Given 10 crystals that contain oxygen, we look for one whose density equals 4.77 g/cm³ within 0.20 g/cm³, calculating candidates one by one with revPBE in Quantum ESPRESSO.

The table lists the known mean atomic mass of every candidate.

```
candidate                  mean atomic mass (u)
HfGeO4 (Cmmm)                                53
LaYGa2O6 (P4/mmm)                            46
TiSi2O6 (C2)                                 22
MgO (rock salt)                              20
LuYO3 (P3m1)                                 62
Ba2ZnWO6 (Fm-3m)                             62
ScGa2InO6 (Cm)                               40
ScGaO3 (R3c)                                 33
LaYAl2O6 (R32)                               38
SnPbO3 (cubic perovskite)                    75
```

Among crystals that contain oxygen, a higher mean atomic mass mostly goes with a higher density, according to earlier results. The search uses this rule.

The first run concerns HfGeO4 and gives 7.60 g/cm³. The value exceeds the target, so the choice moves to a lower mean atomic mass. ScGaO3 (33 u) gives 4.85 g/cm³. The result meets the target of 4.77 g/cm³, so this is the crystal that was looked for.